The aim is to find the share of Ga replaced by In at which the volume per atom of Ga2TeS2 (I4_1md) reaches 28.2 Å³, within 0.3 Å³. This is determined by calculations with PBEsol in the unnamed code. Of all conceivable settings, runs are possible only at 0, 25, 50, 75 and 100 %.

An initial calculation at 100 % resulted in 31.1 Å³. A value that was too high was obtained with the first run, which used an extreme setting. Settings on one side only are left to be tried. 75 % was run next and yielded 29.6 Å³. From a straight line through the last two points, the target is expected at approximately 52 %, so the nearest available setting, 50 %, was used next, giving 28.1 Å³. The target of 28.2 Å³ is thereby met within the tolerance, and the search was stopped.